**A search of crystals that contain aluminium for a given elastic constant C11**

Task: find which of 13 crystals that contain aluminium has an elastic constant C11 of 90 GPa, within 10 GPa. Elastic constant C11 is calculated one candidate at a time with PBE in VASP 6.6.1.

Earlier calculations give the formation energy for each candidate:

```json
[
  {"candidate": "Al4SbAs2P", "structure": "P3m1", "formation energy (eV/atom)": -0.39},
  {"candidate": "Sc3AlO6", "structure": "R3", "formation energy (eV/atom)": -3.36},
  {"candidate": "LaAl3Ni", "structure": "I4mm", "formation energy (eV/atom)": -0.56},
  {"candidate": "ScAlO3", "structure": "cubic perovskite", "formation energy (eV/atom)": -2.86},
  {"candidate": "GaAlSb2", "structure": "R3m", "formation energy (eV/atom)": -0.16},
  {"candidate": "Al5Ni3Cu2", "structure": "P4/mmm", "formation energy (eV/atom)": -0.49},
  {"candidate": "Sc3AlN4", "structure": "Pm-3m", "formation energy (eV/atom)": -1.62},
  {"candidate": "LuZnAlPd", "structure": "F-43m", "formation energy (eV/atom)": -0.62},
  {"candidate": "TiAl2", "structure": "fluorite", "formation energy (eV/atom)": 0.24},
  {"candidate": "AlH3", "structure": "Fd-3m", "formation energy (eV/atom)": -0.01},
  {"candidate": "Ti3AlSi", "structure": "Pm-3m", "formation energy (eV/atom)": 0.12},
  {"candidate": "Al6Cd4SO12", "structure": "I-43m", "formation energy (eV/atom)": -2.34},
  {"candidate": "TiAlCo2", "structure": "P4/mmm", "formation energy (eV/atom)": -0.54}
]
```

Among crystals that contain aluminium, a higher formation energy has mostly gone with a lower elastic constant C11 in earlier results. The search uses this to choose candidates.

The search starts with TiAlCo2: elastic constant C11 is 300 GPa.

To bring the value down, TiAl2 (formation energy 0.24 eV/atom, so higher) is tried: 82 GPa.

That meets the target within the tolerance. This crystal is the one sought, and the search ends here.